The question addressed is which biaxial strain in the (001) plane brings the maximum zone-centre phonon frequency without LO shift of GaIn2P3 (I-4m2) to 349 cm⁻¹, within 1 cm⁻¹. Answers are obtained from r2SCAN calculations carried out in VASP. Within this study, a crystal can be evaluated at -3, -2, -1 and 0 % only.

At -3 %, the initial calculation yields 367 cm⁻¹. The first run used the extreme setting, and the value it gave is too high. Only settings on one side of the range remain, so -1 % is tried next. It gives 355 cm⁻¹. A linear estimate from the last two runs places the target near 0.0 %. The closest setting available is 0 %, which yields 349 cm⁻¹. The result lies within the tolerance, so the search is concluded.

All runs of this study are tabulated below in the order of their execution.

```
strain (%)	max. phonon at Γ, no LO shift (cm⁻¹)
-3	367
-1	355
0	349
```